There are 11 films with (010) faces to choose from. The aim is an electron affinity of 3.798 eV, within 0.080 eV. Candidates are calculated one after the other with PW91 in VASP 6.6.1. The geometries come from an earlier relaxation with PBE, a separate method.

The table below gives the band gap for each candidate. These values come from earlier calculations.

| candidate | crystal structure | film | band gap (eV) |
|---|---|---|---|
| Ta2O5(010) | Cmmm | 6.6 Å | 1.9 |
| Ag2O3(010) | Fdd2 | 9.7 Å | 0.2 |
| MgHf2O5(010) | Cmcm | 10.3 Å | 3.5 |
| Ga3AlAs4(010) | Cm | 10.2 Å | 0.8 |
| Pb3TeSe2(010) | C2/m | 20.2 Å | 0.4 |
| TaNO(010) | P2_1/c | 10.1 Å | 0.7 |
| Ba2LaNbO6(010) | C2/m | 6.1 Å | 2.2 |
| Al3SbAs2(010) | Imm2 | 18.8 Å | 0.6 |
| ZnAs(010) | Pbca | 11.0 Å | 0.8 |
| CuBiTeSe(010) | Pmc2_1 | 4.4 Å | 0.8 |
| GeSe2(010) | Fdd2 | 22.1 Å | 1.1 |

Earlier results for films with (010) faces help here. In them, band gap and electron affinity mostly move in opposite directions. The choice of candidate follows from this.

The first crystal tried is Ba2LaNbO6(010). The result is 2.433 eV. The result is too low. The search moves to a smaller band gap. The next candidate is GeSe2(010), at 1.1 eV. It yields 4.732 eV. The result is too high. The search moves to a larger band gap. The next candidate is Ta2O5(010), at 1.9 eV. It yields 3.777 eV. The result lies within the tolerance. So this is the crystal sought.